### Finding the thickness of a film with (100) faces that gives Nb3MoCN2 (I4mm) the wanted surface energy

We want to find the thickness of a film with (100) faces at which Nb3MoCN2 (I4mm) has a surface energy of 1.29 J/m², within 0.01 J/m². The runs are done with PET-OMat-S in UPET 0.3.1. Keep in mind that calculations are available only at 4.4, 6.5, 8.7 and 10.9 Å, so the answer has to be one of these settings.

We start at 4.4 Å and obtain 1.37 J/m². Result of the first run, at an extreme setting: too high. Settings on one side are therefore excluded, and 8.7 Å is run next. It gives 1.26 J/m².

The results at 4.4 Å and 8.7 Å lie on either side of the target. A run at 6.5 Å, between the two, gives 1.30 J/m². That is within the tolerance, which ends the search after three runs.